# Determination of the strain along [1-100] under uniaxial stress that sets the volume per atom of Ti (P6/mmm)

Calculations with PET-OMAD-S in UPET determine which strain along [1-100] under uniaxial stress brings the volume per atom of Ti (P6/mmm) to 16.41 Å³, within 0.01 Å³. Only the settings -1, -0.5, 0, +0.5 and +1 % are accessible to the calculations.

At 0 %, the first calculation yields 16.45 Å³. So far the result is too high. It is known that stretching a crystal usually gives it more volume. The next setting is therefore -1 %, and it yields 16.37 Å³. A straight line through the last two runs reaches the target at about -0.50 %. The nearest available setting is -0.5 %, which gives 16.41 Å³. This is within the tolerance of the target, and the search stops after three runs.